### Target density for GeC7 (P-43m): search over biaxial strain in the (001) plane

Calculations with PBE in GPAW are used to determine the biaxial strain in the (001) plane at which the density of GeC7 (P-43m) equals 4.566 g/cm³, within 0.007 g/cm³. Calculations are available only at the following settings: -1, -0.5, 0, +0.5 and +1 %.

At 0 %, the first run yields 4.491 g/cm³. It is known that stretching a crystal usually lowers its density. As the value was too low, the search moved to −1 %, and the result was 4.562 g/cm³. The result agrees with the target of 4.566 g/cm³ within the tolerance, so no further runs were made.